# Finding the biaxial strain in the (0001) plane that gives GaCuO2 (P6_3/mmc) the wanted band gap

For GaCuO2 (P6_3/mmc), we look for the biaxial strain in the (0001) plane at which the band gap comes to 0.79 eV, allowing 0.01 eV either way. We use PBE in FLEUR MaX-R8.1 for each calculation. The available settings are -1, 0, +1 and +2 %, and runs can only be done at these values.

At +1 %, the first calculation gives 0.70 eV. The result is too low, but a single run does not show which way to move. A second run at +2 % gives 0.65 eV. A linear estimate based on the last two runs points to about −0.8 %. At −1 %, the nearest available setting, the result is 0.80 eV. That is close enough to the target of 0.79 eV, so the search stops here after three runs.